**Biaxial strain in the (001) plane and the density of Ta4Nb4SiCN4 (C222)**

At which biaxial strain in the (001) plane does the density of Ta4Nb4SiCN4 (C222) reach 11.264 g/cm³, within 0.030 g/cm³? Calculations with PBEsol in VASP answer this question. Only the following settings are available for the runs: -4.5, -3, -1.5 and 0 %.

The search begins at -3 %, which gives 11.454 g/cm³. It is known that stretching a crystal usually lowers its density. As the current value is too high, the next setting is -1.5 %, and it gives 11.252 g/cm³. Since the result falls within the tolerance of the target, the search ends. For exactly 11.264 g/cm³, interpolation between the runs suggests a setting of about -1.59 %.